Sc3AlN4 (R-3m): matching a target volume per atom by adjusting the strain along [0001] under uniaxial stress

The question here is at which strain along [0001] under uniaxial stress the volume per atom of Sc3AlN4 (R-3m) reaches 10.262 Å³, within 0.008 Å³. We answer it with PET-MAD-S 1.6+D3(BJ) calculations in UPET 0.3.1. Runs can be done at -2.4, -1.6, -0.8 and 0 %, but not at any setting in between or beyond.

The search begins at 0 %, with a result of 10.371 Å³. The current result is too high. Given that stretching a crystal usually gives it more volume, the setting -1.6 % is the sensible next step, and it yields 10.261 Å³. This lies within the tolerance, and we stop here after two runs.